Which of 14 crystals of space group P3m1 has a bulk modulus of 109.6 GPa, within 1.0 GPa? We calculate the bulk modulus with PET-OMAD-S in UPET, one candidate at a time.

Here are the values of volume per atom for the candidates, known from earlier calculations.

| candidate | volume per atom (Å³) |
|---|---|
| Zn2HgTeSe2 | 26.267 |
| InAgAu2 | 18.177 |
| AlIn2Sb2P | 29.510 |
| Zn5CdSe6 | 23.284 |
| KNa5Sb2 | 30.905 |
| GaAgTeSe | 22.062 |
| MgCd3Te2S2 | 28.675 |
| GaB2Sb3 | 20.934 |
| ZnCd4HgTe4Se2 | 31.226 |
| Cd3HgTeSe3 | 29.745 |
| AlIn3Sb3P | 30.743 |
| MgZnBeTe3 | 27.642 |
| Ga3In2AuAs6 | 24.709 |
| BeCd2Se3 | 24.216 |

We can use what earlier results tell us about crystals of space group P3m1. In these, the ones with a larger volume per atom mostly have a lower bulk modulus, and this steers the search. We begin with Zn2HgTeSe2, which gives 52.6 GPa. Too low. The next candidate should have a smaller volume per atom, so we pick InAgAu2, with 18.177 Å³, and get 109.2 GPa. That makes this crystal the one we wanted, and the search is done.